### Selecting crystals that contain sulfur by minimum direct gap

Which of 9 crystals that contain sulfur has a minimum direct gap of 2.37 eV, within 0.02 eV? Candidates are calculated one after another with rSCAN in GPAW. The geometries used here come from an earlier relaxation with HSE06+D3. For every candidate the mean atomic mass is already available:

| candidate | structure | mean atomic mass (u) |
|---|---|---|
| Mg2Sc2Te2S3 | P-3m1 | 54.4 |
| AlGePS | P3m1 | 40.7 |
| GaS | R-3m | 50.9 |
| AlSnPS | P3m1 | 52.2 |
| Mg2In2Te2S3 | P-3m1 | 70.0 |
| GaS | P6_3/mmc | 50.9 |
| Mg2Al2Te2S3 | P-3m1 | 50.4 |
| MoS2 | P6_3/mmc | 53.4 |
| AlSiPS | P3m1 | 29.5 |

In earlier results for crystals that contain sulfur, crystals whose mean atomic mass is higher mostly had a smaller minimum direct gap. The search follows this rule within the family.

The search opens with AlSnPS, whose minimum direct gap comes out as 1.46 eV.

Since the result falls short of the target, AlSiPS follows, its mean atomic mass being lower at 29.5 u. The result is 2.37 eV.

The search ends here, since this crystal meets the target of 2.37 eV.